I search 10 crystals that contain arsenic for an elastic constant C11 of 118.6 GPa, allowing 3.0 GPa. One candidate at a time, I compute the elastic constant C11 with MACE-MPA-0 in MACE.

For each candidate I already know the formation energy from earlier calculations:

```
candidate       structure  formation energy (eV/atom)
AlIn4As3P2            R3m                      -0.277
KAsO2                R-3m                      -1.171
In5SbAs4              R3m                      -0.206
Al3Ga4InAs8           R3m                      -0.376
TiIrAs       half-Heusler                      -0.732
AlGa2As3            I-4m2                      -0.398
AlGa2Sb2As           P3m1                      -0.228
GaIn6As7               R3                      -0.255
Ga3SbAs4             P3m1                      -0.173
Mg3Pb2As2O2        I4/mmm                      -1.001
```

Earlier results for crystals that contain arsenic show that those with a higher formation energy mostly have a lower elastic constant C11. I use this to choose the next candidate.

I start with In5SbAs4, whose elastic constant C11 comes out as 79.0 GPa. The result is below the target. Next I try AlGa2As3, whose formation energy is lower (-0.398 eV/atom), and obtain 126.2 GPa. The straight line through the last two results crosses the target at a formation energy of about -0.367 eV/atom. I therefore calculate Al3Ga4InAs8 (-0.376 eV/atom), which gives 117.0 GPa. That matches the target of 118.6 GPa within the tolerance, so I stop here.